Which of 11 crystals of space group P-3m1 has an elastic constant C11 of 80 GPa, within a tolerance of 10 GPa? To answer this, the elastic constant C11 of individual candidates is calculated in turn with MACE-MPA-0 in MACE. The mean nearest-neighbour distance of each candidate is known from earlier calculations and is listed in the following table.

| candidate | mean nearest-neighbour distance (Å) |
|---|---|
| BaMg2Bi2 | 3.08 |
| RuMoN2 | 2.16 |
| VMoSe2 | 2.54 |
| SrTiAl2O6 | 1.91 |
| HfZnCu2O4 | 1.89 |
| Ta3Nb3P4C2 | 2.37 |
| Ce2TiO6 | 2.19 |
| Sn6SeS5 | 2.94 |
| Mg2CdSb2 | 2.94 |
| Ba3ZrHf2O9 | 2.28 |
| Cd3SeS2 | 2.78 |

Earlier results for crystals of space group P-3m1 show that those with a larger mean nearest-neighbour distance mostly have a lower elastic constant C11. This tendency guides the choice of candidates here.

Starting with HfZnCu2O4, the calculated elastic constant C11 is 183 GPa. This value is too high, so a crystal with a larger mean nearest-neighbour distance is considered next: Ba3ZrHf2O9, whose mean nearest-neighbour distance is 2.28 Å. It gives 276 GPa. Against the expected tendency, Ba3ZrHf2O9 takes the value further from the target. Evidently, the mean nearest-neighbour distance does not determine the outcome on its own. Since the result exceeds the target, the next candidate is chosen with a larger mean nearest-neighbour distance. This is Sn6SeS5, with a mean nearest-neighbour distance of 2.94 Å, and its calculation yields 81 GPa. The deviation from the target lies within the tolerance. This crystal is accordingly the one sought, found after three runs.